Calculations with PBEsol, done in VASP 6.6.1, are used to find the pressure at which the lattice parameter a of ZrHf2TiN4 (Cmmm) comes to 6.2525 Å, within a tolerance of 0.0030 Å. For reference, the available settings are 0, 2, 4 and 8 GPa, and no others.

At 2 GPa, the first calculation yields 6.2654 Å. The current value is too high. From physics, pressure usually shortens the lattice parameters, so the search steps to 8 GPa. This gives 6.2253 Å. From the last two runs, a linear estimate gives roughly 3.9 GPa. The next run is at 4 GPa, the nearest available setting, with a result of 6.2515 Å. This lies within the tolerance, so the search ends after three runs.